Finding a wanted minimum direct gap among crystals that contain selenium

Among 14 crystals that contain selenium, we look for a minimum direct gap of 1.389 eV, with a tolerance of 0.100 eV. The minimum direct gap is calculated with HSEsol in VASP 6.6.1, one crystal after another. Before these calculations, all structures had been relaxed with PBEsol.

We already know the mean atomic mass of all candidates. It is listed here.

```
candidate   structure  mean atomic mass (u)
BeCdSeS          P3m1                 58.11
BaSeO3         P2_1/m                 52.86
CsNa2CuSe2       P4mm                 66.73
BeCdTeSe         P3m1                 82.00
NaGaSe2         I-42d                 62.66
MgZn2SeS2        P3m1                 49.69
Pb2TeSe         P-4m2                155.24
MgHgTeSe         Pmm2                107.87
ZnCd3Se4        P-43m                 89.81
Cd5Te3Se2       I-4m2                110.28
Mg3SeS2         I-4m2                 36.00
BePb2SeS2        P3m1                 94.42
CdPbTeSe         P3m1                131.55
Si2GeSnSe8         P2                 73.27
```

Among crystals that contain selenium, a higher mean atomic mass has in earlier results mostly gone with a smaller minimum direct gap, and we use this to pick the next candidate.

First we calculate Mg3SeS2 and obtain 3.909 eV. The result is above the target. Next is MgHgTeSe, with a higher mean atomic mass of 107.87 u, which gives 1.156 eV. A linear estimate from the last two results places the target near a mean atomic mass of 101.79 u. The closest remaining candidate is BePb2SeS2, with 94.42 u. It gives 1.482 eV. So this is the crystal that matches the target of 1.389 eV, and the search ends.